Using UPET 0.3.1 with PET-OMAD-S+D3(BJ), the bulk modulus is calculated for one of 12 crystals of four elements after another, until one comes within 6 GPa of 181 GPa.

Earlier calculations already give the formation energy for every candidate, as listed here.

```
candidate           formation energy (eV/atom)
BiSb3Te4Se2 (Pm)                       -0.2106
W2MoTeS5 (Cm)                          -0.8697
Al2GaIn2N5 (R3m)                       -0.6852
Y2ScGaN4 (P2/m)                        -1.5370
MgZnCd2Se4 (Amm2)                      -0.6724
Sc2AlInN4 (C2/m)                       -1.3858
Y2Al3In3N8 (R-3m)                      -0.8841
Al5GaAs2P4 (Cm)                        -0.4326
Mg4TeSe2S (Pmm2)                       -1.1324
ZrHfSi2Se2 (Imma)                      -1.2185
NaInCd2Se4 (I-42m)                     -0.5851
BiSb3Se2S4 (Cm)                        -0.3671
```

Among crystals of four elements, a higher formation energy has mostly gone with a lower bulk modulus in earlier results. That is a useful guide for picking the next candidate.

The first candidate is BiSb3Se2S4, and its bulk modulus comes out as 47 GPa. That is below the target. Next comes ZrHfSi2Se2, with a lower formation energy of -1.2185 eV/atom, and it gives 126 GPa. That is too low, so the next candidate has a lower formation energy: Y2ScGaN4, with -1.5370 eV/atom. It gives 179 GPa. That is close enough to 181 GPa, which makes this the crystal the search was after.